The aim is the pressure that brings the lattice parameter c of Ga3In2P5 (R3m) to 47.80 Å, within 0.05 Å. Calculations with PBEsol in the unnamed plane-wave code answer this. The accessible settings are limited to 0, 2, 4 and 6 GPa.

A first run at 0 GPa gives 48.83 Å.

The current value is too high, and pressure usually shortens the lattice parameters. Accordingly, 2 GPa is tried next and yields 48.46 Å.

From a straight line through the last two results, the target lies at about 5.6 GPa. We run at 6 GPa, the nearest setting available, and obtain 47.82 Å.

This meets the target within tolerance, which ends the search.